# Solving for the biaxial strain in the (111) plane at which BaZrO3 (cubic perovskite) reaches a target density

Task: find the biaxial strain in the (111) plane that brings the density of BaZrO3 (cubic perovskite) to 6.073 g/cm³. The result may deviate by 0.010 g/cm³. We compute with rigid-ion Morse in LAMMPS 22 Jul 2025. The available settings are -1, 0, +1 and +2 %. No others can be used.

The first run is at 0 %. It gives 6.215 g/cm³. The value so far is too high. We know that stretching a crystal usually lowers its density. The next setting is therefore +2 %. It gives 6.074 g/cm³. That lies within the tolerance. The search took two runs.